## Finding a crystal with a chosen minimum direct gap among crystals of space group C2/m

This search looks among 8 crystals of space group C2/m for one whose minimum direct gap is 1.620 eV within 0.100 eV, calculating candidates one by one with r2SCAN+rVV10 in the unnamed plane-wave code. Before these calculations, the structures had been relaxed with PBEsol.

For each candidate, the mean atomic mass is already available, as shown in the following table.

```
candidate   mean atomic mass (u)
Na2Cu2TeO6                  36.1
Mg4ZnO5                     24.3
Sc7AlN8                     28.4
Na2Cu2MoO6                  33.2
Mg2As2O7                    28.2
Na2Cu2WO6                   41.2
AlIn2Cu3O6                  45.3
Pb7Te2S5                   133.3
```

Previous results for crystals of space group C2/m suggest that their minimum direct gap mostly falls as the mean atomic mass rises, being smaller where the mean atomic mass is higher. This relation guided which candidates were tried. The first calculation, for Pb7Te2S5, yields 0.493 eV. The value falls short of the target, so the next candidate has a lower mean atomic mass. This is AlIn2Cu3O6, with 45.3 u, and it gives 1.676 eV. The search thus ends with this crystal as the one that was sought.